At which biaxial strain in the (110) plane does the Fermi velocity of AlRu (CsCl type) reach 5.624 ×10⁵ m/s, within 0.010 ×10⁵ m/s? We answered this with calculations using LDA in SIESTA 5.4.2. The available runs are restricted to -1.5, -0.75, 0, +0.75 and +1.5 %, and intermediate settings were not computed.

The first run, at 0 %, gives 5.774 ×10⁵ m/s.

The value is above the target, but a single run gives no direction, so we tried +1.5 % next and obtained 5.630 ×10⁵ m/s.

This lies within the tolerance around the target of 5.624 ×10⁵ m/s, so the search ends after two runs.